### Cu3Pd (Cu3Au type): maximum zone-centre phonon frequency without LO shift as a function of biaxial strain in the (001) plane

Calculations with PET-OMat-S, performed in UPET, were used to establish at which biaxial strain in the (001) plane the maximum zone-centre phonon frequency without LO shift of Cu3Pd (Cu3Au type) came to 238.2 cm⁻¹ within a tolerance of 0.6 cm⁻¹. The calculations were restricted to -2, -1, 0, +1 and +2 %, and no other settings were available.

The first run, at +2 %, gave 231.1 cm⁻¹. Since the first run already lay at an end of the range and fell below the target, the remaining choices lay on a single side. The search moved to +1 %, where the result was 232.3 cm⁻¹. Although the previous step moved towards the target, it fell short, and a run at -1 % followed. The result was 237.8 cm⁻¹. As this was within the tolerance, the search stopped at that point.